### Pressure needed for a chosen density in ScAl2BiO6 (I-42m)

At which pressure does the density of ScAl2BiO6 (I-42m) reach 6.73 g/cm³, within 0.01 g/cm³? We answer this with PBE calculations in CP2K 2026.2. The search is limited to 0, 2, 4 and 8 GPa. Runs at other settings are not possible.

Starting at 0 GPa yields 6.46 g/cm³. So far the result is too low. We know that pressure raises the density. This points to 4 GPa, which gives 6.59 g/cm³. From the last two runs, a straight line hits the target at roughly 8.3 GPa. At 8 GPa, the closest setting, the result is 6.72 g/cm³. This lies within the tolerance of the target. The search took three runs.